Which of 14 crystals that contain indium has a formation energy of −0.815 eV/atom, to within 0.090 eV/atom? Each candidate is calculated in turn with LDA in CP2K 2026.2. Known values of mean atomic mass for the candidates are as follows.

| candidate | mean atomic mass (u) |
|---|---|
| LaIn2BiO6 (Pmn2_1) | 67.4 |
| Al5InN6 (C2/m) | 27.8 |
| Y2ScInN4 (C2/m) | 49.2 |
| Zn2Al2GaInO8 (C2/m) | 35.5 |
| Al3Ga2InTe6 (Cm) | 91.7 |
| AlGaInSb3 (Imm2) | 96.1 |
| Ga5InSb5As (Pmm2) | 95.6 |
| AlGa2InO6 (R3) | 37.7 |
| AlIn3Sb4 (P-43m) | 107.3 |
| GaInSe2 (P3m1) | 85.6 |
| AlIn2AsP2 (Imm2) | 65.6 |
| GaInSbP (C2/m) | 84.3 |
| Sc3InC (Pm-3m) | 52.3 |
| In6As3P2N (P3m1) | 82.5 |

Among crystals that contain indium, a higher mean atomic mass has mostly gone with a higher formation energy in earlier results. The search uses this to pick the next candidate.

First, GaInSbP is calculated: 0.088 eV/atom.

The value is above the target. The next candidate has a lower mean atomic mass: Sc3InC, at 52.3 u, which gives −0.768 eV/atom.

This is the crystal that matches −0.815 eV/atom, so the search finishes here.